**Which of the crystals that contain sulfur has the wanted maximum zone-centre phonon frequency without LO shift**

The task is to find, among 12 crystals that contain sulfur, a crystal with a maximum zone-centre phonon frequency without LO shift of 300.8 cm⁻¹, to within 9.0 cm⁻¹. Each candidate is calculated separately with PBE+D3(BJ) in VASP 6.6.1.

The volume per atom of each candidate has been calculated before. These results are collected below.

```
candidate          volume per atom (Å³)
LiTlSO (P4/nmm)                  15.826
WMoS4 (P-3m1)                    17.339
ZnS (zinc blende)                19.462
GeS2 (P4_2/nmc)                  21.851
PtSnSe2S2 (P2/m)                 21.605
Ag2SO4 (Fddd)                    13.814
TiSnS4 (C2/m)                    20.442
MgS (zinc blende)                22.222
ScInGeS (P3m1)                   24.450
TaReS4 (Pm)                      17.608
CdHgSeS (P3m1)                   27.329
GaIn3S4 (P3m1)                   25.075
```

For crystals that contain sulfur, earlier results suggest a pattern. Where the volume per atom is larger, the maximum zone-centre phonon frequency without LO shift is mostly lower. We let this guide the search. The first candidate is CdHgSeS, which gives 254.9 cm⁻¹. The result falls short of the target. So we look for a smaller volume per atom and take GaIn3S4, with 25.075 Å³. Its result is 308.8 cm⁻¹. We are now within the tolerance, so this is the crystal the search was meant to find.